# Choosing the biaxial strain in the (0001) plane that gives AlGaCu2O4 (P-3m1) a wanted band gap

The question is at which biaxial strain in the (0001) plane the band gap of AlGaCu2O4 (P-3m1) reaches 1.682 eV, within 0.006 eV. Calculations with r2SCAN in the unnamed plane-wave code answer it. The available settings are limited to 0, +1, +2 and +3 %.

The first setting tried is 0 %. The calculation gives 1.718 eV. With the starting setting at the edge of what is available and its result above the target, the search can only proceed in one direction. It moves to +2 %, where the calculation returns 1.641 eV.

By a linear estimate, the target lies at about +0.9 %. We take the nearest available setting, +1 %. The result is 1.683 eV. That meets the target of 1.682 eV. No further runs are needed.